### Which strain along the line at right angles to a shortest lattice vector under uniaxial stress gives AsPTeSe2 (single layer) the wanted mean nearest-neighbour distance

I want to know at which strain along the line at right angles to a shortest lattice vector under uniaxial stress the mean nearest-neighbour distance of AsPTeSe2 (single layer) reaches 2.496 Å, within 0.001 Å. I answer this with PBE calculations in VASP 6.6.1. The available runs cover 0, +1.5, +3 and +6 % and nothing in between.

At 0 % the result is 2.509 Å. My first run used a setting at one end of the available range, and the value came out too high. That left only the settings on one side. I ran +3 % next, and it gave 2.504 Å. Right direction, but not far enough. At +6 % the result is 2.496 Å. This lies close enough to the target of 2.496 Å, and I stopped after three runs.